Selecting a crystal by Young's modulus from among crystals of space group Cm

Target: a Young's modulus of 72.3 GPa, within 7.0 GPa, among 10 crystals of space group Cm. Candidates are calculated sequentially with PET-OMAD-S in UPET. Values of mean nearest-neighbour distance from earlier calculations are available for all candidates:

| candidate | mean nearest-neighbour distance (Å) |
|---|---|
| GaIn2AsP2 | 2.453 |
| Si4GeSn2C5 | 1.993 |
| Al3As2P | 2.405 |
| Ba3Pd6SbAs2P3 | 2.645 |
| Al5GaIn2As6N2 | 2.206 |
| Ti4Mo4C5 | 2.084 |
| Cd4TeSe3 | 2.658 |
| SiGe2Sn3C6 | 1.980 |
| Ba2Mg4BiAs3 | 2.838 |
| Al6As5P | 2.421 |

Among crystals of space group Cm, a larger mean nearest-neighbour distance has mostly gone with a lower Young's modulus in earlier results. The search uses this to decide which candidate to try. We begin with Si4GeSn2C5, which gives 243.2 GPa. Since the value is too high, Ba3Pd6SbAs2P3 is tried next because of its larger mean nearest-neighbour distance of 2.645 Å. Its result is 73.0 GPa. This crystal meets the target of 72.3 GPa, which concludes the search after two runs.